# Searching crystals of three elements for a wanted elastic constant C11

Question: which of these 11 crystals of three elements reaches an elastic constant C11 of 90.5 GPa, within 4.0 GPa? We answer it with r2SCAN+D3(BJ) in GPAW, one candidate per run. The table below shows the formation energy for each candidate. These values come from earlier calculations.

```
candidate  structure  formation energy (eV/atom)
GaIn3Te4        P3m1                     −0.4315
AlInTe2        P-6m2                     −0.4303
HfSnS4          P3m1                     −1.2525
TaPtSe4        P-3m1                     −0.6553
ZrHfS4          P3m1                     −1.8939
GeBiTe3        P-31m                     −0.1873
HfSeS           P3m1                     −1.7279
Ga2TeSe       P6_3mc                     −0.5276
HfSeS          P-3m1                     −1.7278
Al3As2P         P3m1                     −0.6413
HfTiS4          P3m1                     −1.7171
```

We use a trend from earlier results. In crystals of three elements, a higher formation energy usually comes with a lower elastic constant C11. First we calculate HfSeS (P-3m1). Its elastic constant C11 is 139.6 GPa. The result is too high. Next comes a crystal with a higher formation energy. We take TaPtSe4 (−0.6553 eV/atom) and get 142.7 GPa. Against the rule of thumb, TaPtSe4 moves us away from the target. The formation energy is clearly not all that counts. The search continues. Because the result is too high, GeBiTe3 is calculated next. Its formation energy of −0.1873 eV/atom is higher, and it yields 60.5 GPa. The linear estimate for the formation energy is about −0.3581 eV/atom. No crystal left matches it exactly. AlInTe2 comes closest with −0.4303 eV/atom and gives 66.4 GPa. The result is too low. Next comes a crystal with a lower formation energy. We take Ga2TeSe (−0.5276 eV/atom) and get 89.7 GPa. This is the crystal we were looking for.